### Biaxial strain in the (001) plane as a means to set the strain normal to the plane of WSiGe (I4mm)

The question is at which biaxial strain in the (001) plane the strain normal to the plane of WSiGe (I4mm) reaches 0.759 %, within 0.100 %. Calculations with PBE in VASP answer it. The available runs are limited to -3, -1.5, +1.5 and +3 %.

The search starts at +3 %. This gives -1.159 %. The result so far is too low. Since a crystal that is stretched in a plane usually gets thinner across it, the next setting is +1.5 %. It gives -0.630 %.

By a linear estimate from the last two runs, the target lies at about -2.4 %. The next run is at -3 %, the closest setting. It gives 1.611 %. A straight line through the last two points crosses the target at about -1.3 %. The run at -1.5 %, the nearest setting, gives 0.736 %. This meets the target of 0.759 % within the tolerance. The search is complete.

The table below lists all runs in the order in which they were made.

| strain (%) | normal strain (%) |
|---|---|
| 3 | -1.159 |
| 1.5 | -0.630 |
| -3 | 1.611 |
| -1.5 | 0.736 |